**Locating a desired value of electron affinity among films that contain zinc**

Which of 9 films that contain zinc comes to an electron affinity of 4.56 eV, within 0.05 eV, was determined through successive PBE+D3 calculations in CP2K, one candidate per run. The atomic positions and cell shapes had been optimized beforehand with PBE.

Earlier calculations give the band gap for each candidate, as shown below.

| candidate | crystal structure | film | band gap (eV) |
|---|---|---|---|
| ZnAlInO4(11-20) | R3m | 4.9 Å | 1.2 |
| MgZn3O4(11-20) | P3m1 | 4.9 Å | 1.9 |
| MgZnO2(100) | Pmn2_1 | 9.9 Å | 2.0 |
| ZnIn2Se4(101) | I-42m | 15.7 Å | 0.9 |
| ZnGeO3(11-20) | R3c | 10.2 Å | 1.1 |
| Zn6Cd2TeS7(11-20) | – | 8 Å, Te at the surface | 2.3 |
| ZnAs(001) | Pbca | 3.8 Å | 1.1 |
| Zn6Cd2S7O(11-20) | – | 8 Å, O at the surface | 1.9 |
| CaZn2As2(11-20) | P-3m1 | 4.2 Å | 1.5 |

Among films that contain zinc, a larger band gap has in earlier results mostly gone with a smaller electron affinity, which served as a guide in choosing the next candidate.

A calculation for ZnGeO3(11-20), the first candidate, yields 5.94 eV.

The result lies above the target, and the search moves to a larger band gap. For MgZn3O4(11-20) (1.9 eV) the calculation yields 4.05 eV.

Too low a value calls for a smaller band gap, so CaZn2As2(11-20), with 1.5 eV, follows and gives 3.18 eV.

The result for CaZn2As2(11-20) moved away from the target, contrary to the rule of thumb, which shows that the band gap is not the only factor. Since the value falls short of the target, the next candidate is ZnAlInO4(11-20), whose band gap is smaller at 1.2 eV. Its result is 4.53 eV.

This crystal is therefore the one that was sought, and the search ended there.